Among 8 crystals of space group I422 that contain tellurium, a crystal with a band gap of 1.2 eV is sought, with a tolerance of 0.1 eV. Each candidate is calculated in turn, using PBEsol in VASP 6.6.1. The volume per atom of each candidate is known from earlier calculations. The following table lists these values.

| candidate | volume per atom (Å³) |
|---|---|
| KNaIn2Te4 | 31.7 |
| BaAl2Te4 | 34.0 |
| SrAl2Te4 | 32.0 |
| NaGa2TlTe4 | 28.5 |
| KNaAl2Te4 | 29.6 |
| NaAgB2Te4 | 22.4 |
| NaAuB2Te4 | 22.2 |
| NaCuB2Te4 | 21.4 |

Among crystals of space group I422 that contain tellurium, a larger volume per atom mostly goes with a larger band gap, as earlier results show. The search uses this to choose the next candidate. The search starts with NaGa2TlTe4, which gives 0.8 eV. A result that is too low calls for a larger volume per atom. The candidate KNaIn2Te4 has 31.7 Å³. It yields 0.7 eV. With KNaIn2Te4, the search moved away from the target despite the rule of thumb. The volume per atom is only part of the picture. Since the result is too low, BaAl2Te4 is chosen next for its larger volume per atom of 34.0 Å³. It yields 1.4 eV. A straight line through the last two results puts the target at a volume per atom of about 33.3 Å³. Of the crystals left, SrAl2Te4 comes nearest (32.0 Å³) and gives 1.3 eV. This crystal is therefore the one that was sought.